The aim is to identify which of 13 lead-doped crystals has a substitution energy of 1.23 eV, within 0.30 eV. The substitution energy is calculated for one candidate at a time, using PET-OMat-S in UPET 0.3.1. The change in volume per atom of each candidate is known from earlier calculations and is listed below.

| candidate | crystal structure | defect | change in volume (%) |
|---|---|---|---|
| ZrHfCN | R3m | Pb-doped, cell of 28 atoms | 3.1 |
| YCuO2 | R-3m | Pb-doped, cell of 28 atoms | 1.6 |
| Ti6CN5 | Cmmm | Pb-doped, cell of 24 atoms | 6.7 |
| CdSnAs2 | I-42d | Pb-doped, cell of 32 atoms | 0.7 |
| Sc3GaO6 | R-3 | Pb-doped, cell of 40 atoms | 3.7 |
| LiAlS2 | R3m | Pb-doped, cell of 28 atoms | 4.7 |
| ZrTe | NiAs type | Pb-doped, cell of 36 atoms | 2.8 |
| LiBi | P4/mmm | Pb-doped, cell of 32 atoms | −0.2 |
| GaAl3As4 | R3m | Pb-doped, cell of 32 atoms | 2.4 |
| YSc2InN4 | I4/mmm | Pb-doped, cell of 32 atoms | 2.3 |
| Ba4Bi3 | I-43d | Pb-doped, cell of 28 atoms | 0.3 |
| TiAlCo4 | F-43m | Pb-doped, cell of 24 atoms | 2.8 |
| AlB2P3 | P3m1 | Pb-doped, cell of 24 atoms | 2.5 |

The selection of candidates is guided by earlier results for lead-doped crystals, in which a larger change in volume per atom mostly goes with a higher substitution energy.

For Pb-doped Ti6CN5, the first crystal considered, the calculation gives 8.83 eV. As the result is too high, a candidate with a smaller change in volume per atom is taken next. For Pb-doped YSc2InN4 (2.3 %), the calculation gives 6.04 eV. The value lies above the target. The search therefore moves to Pb-doped LiBi, whose change in volume per atom of −0.2 % is smaller, and obtains 0.11 eV. From the last two results, a linear estimate indicates a change in volume per atom of approximately 0.3 %. The next candidate is therefore Pb-doped Ba4Bi3 (0.3 %), with the result 1.04 eV. This crystal meets the criterion, and no further candidates need to be examined.